I wanted to find the pressure at which the mean nearest-neighbour distance of PdTe2 (CdI2 type) reaches 2.736 Å, within 0.001 Å, using PBE calculations in ABINIT. My runs are restricted to a fixed set of settings, namely 0, 0.5, 1 and 2 GPa.

Starting point: 1 GPa, result 2.732 Å. So far the result is too low. It is known that pressure usually brings the atoms closer together. On that basis I continued with 0.5 GPa, which gave 2.736 Å. The result lies within the tolerance of the target, so no further runs are needed.